## The transverse speed of sound of crystals of three elements and the search for a wanted value

This section follows a search among 12 crystals of three elements for a transverse speed of sound of 4.064 km/s, within 0.090 km/s, in which the candidates are calculated one at a time with MACE-MPA-0 in MACE 0.3.16.

The table below lists the mean atomic mass, already known, for each of the candidates.

```
candidate  structure  mean atomic mass (u)
HfMoS3        P2_1/m                  74.1
KFe2S6         Fd-3m                  38.1
Na2ClF        P4/mmm                  25.1
LaNiPd4         Cmmm                 103.9
La3Au3As4      I-43d                 130.7
Hf3NbO8         Cmmm                  63.0
ZrNbN           P3m1                  66.0
ZrHfN2         P-6m2                  74.4
In3Ag3Sb2       Pmm2                 113.9
Ti3NbAl12      Im-3m                  35.0
SrMgO2          Pnma                  36.0
MnSnBi          Fmmm                 127.5
```

Earlier results for crystals of three elements show that those with a higher mean atomic mass mostly have a lower transverse speed of sound. This guides the choice among the candidates.

A first calculation, for HfMoS3, gives 2.756 km/s. To raise the result, a crystal with a lower mean atomic mass is chosen, namely Ti3NbAl12 at 35.0 u, and it yields 4.058 km/s. This meets the target 4.064 km/s within the tolerance, and the search among the crystals concludes after two runs.